The share of In replaced by Al at which the formation energy of MgIn4CdS8 (F-43m) reaches -1.1137 eV/atom, within 0.0200 eV/atom, is sought here by calculations with PET-OMAD-S in UPET 0.3.1. The settings considered here are restricted to 0, 25, 50, 75 and 100 %.

The search is begun at 25 %, where -0.8287 eV/atom is found.

As the value lies above the target and one run alone does not indicate the trend, 50 % is tried next, giving -0.9200 eV/atom.

The last step went in the right direction but not far enough, so 100 % is tried next. It gives -1.1224 eV/atom.

The target is thus reached within the tolerance, and the search was completed after three runs.

An exact value of -1.1137 eV/atom would correspond, by interpolation between the runs, to roughly 97.9 %.